I sought the biaxial strain in the (001) plane at which the volume per atom of NbRuPb2O6 (P4/mmm) comes to 13.528 Å³ with a tolerance of 0.010 Å³, running MACE-MPA-0 calculations in MACE 0.3.16 at several settings. Calculations are available only at the following settings: -2.25, -1.5, -0.75 and 0 %.

I started the search at -2.25 %, where the value comes out as 13.230 Å³. The value so far is too low. Since stretching a crystal usually gives it more volume, I move to -0.75 %, which gives 13.426 Å³.

From the last two runs, a linear estimate puts the target at roughly +0.03 %. At 0 %, the nearest available setting, the result is 13.527 Å³. This lies within the tolerance of the target, so I end the search here, after three runs.

I summarise the runs of this section in the table below, keeping the order in which they were done.

```
strain (%)  volume per atom (Å³)
-2.25                     13.230
-0.75                     13.426
0                         13.527
```